## Which of the crystals of space group Ima2 meets the maximum zone-centre phonon frequency without LO shift requirement

Among 10 crystals of space group Ima2, we look for one whose maximum zone-centre phonon frequency without LO shift equals 1070.58 cm⁻¹ within 8.00 cm⁻¹. MACE calculates the maximum zone-centre phonon frequency without LO shift at the MACE-MPA-0 level for one candidate at a time. We have the mean atomic mass for all candidates in advance, as listed here.

| candidate | mean atomic mass (u) |
|---|---|
| Na3AlSeC | 31.2 |
| CoPdB | 58.7 |
| CoPtB | 88.3 |
| Ta2NbN3 | 82.8 |
| FePtB | 87.2 |
| HfTaSi | 129.2 |
| TiSiO4 | 23.3 |
| FePdB | 57.7 |
| CoNiB | 42.8 |
| MgZn2HgO4 | 52.5 |

Among crystals of space group Ima2, those with a higher mean atomic mass mostly have a lower maximum zone-centre phonon frequency without LO shift, according to earlier results. We use this to choose the next candidate. We start with FePtB, which gives 433.21 cm⁻¹. That is too low, so the next candidate has a lower mean atomic mass: TiSiO4, at 23.3 u. It gives 1072.02 cm⁻¹. The result lies within the tolerance, so this is the crystal we look for, found after two runs.